Finding a crystal with a set elastic constant C44 among crystals of space group P-3m1

The goal is an elastic constant C44 of 62 GPa, to within 4 GPa, among 9 crystals of space group P-3m1. Candidates are calculated one after another with SevenNet-0 in SevenNet 0.13.0.

For every candidate, the volume per atom is already available from previous calculations and is listed below.

| candidate | volume per atom (Å³) |
|---|---|
| Ni3PdSi2 | 11.9 |
| TiNb2C3 | 11.0 |
| GaMo4P2C | 14.2 |
| LaScAl2O6 | 12.0 |
| Cu5Au3Sb8 | 21.3 |
| K2TiF6 | 15.6 |
| Ti4Fe2CN | 12.0 |
| CrPdSb2 | 21.0 |
| Pb3SeS2 | 28.1 |

The volume per atom serves as a guide here, since earlier results for crystals of space group P-3m1 show that a larger volume per atom mostly comes with a lower elastic constant C44.

Starting with LaScAl2O6, the elastic constant C44 comes out at 114 GPa.

Too high, so next comes a crystal with a larger volume per atom: K2TiF6, at 15.6 Å³. It gives 4 GPa.

A straight line through the last two results gives a target volume per atom of about 13.7 Å³. GaMo4P2C, at 14.2 Å³, is the closest one left and yields 62 GPa.

The crystal fits the target 62 GPa. The search is finished.